**Solving for biaxial strain in the (001) plane: the mean nearest-neighbour distance of AlAs (zinc blende)**

At which biaxial strain in the (001) plane does the mean nearest-neighbour distance of AlAs (zinc blende) reach 2.479 Å, within 0.001 Å? PBE calculations in GPAW answer this. Runs are possible at -1, -0.5, 0, +0.5 and +1 %, and at no other setting.

At -1 %, the first calculation yields 2.475 Å.

The current result is too low. We use the fact that stretching a crystal usually moves its atoms apart and choose -0.5 % as the next setting. This run gives 2.479 Å. This matches the target 2.479 Å within the tolerance, so no further run is needed. The search uses two runs.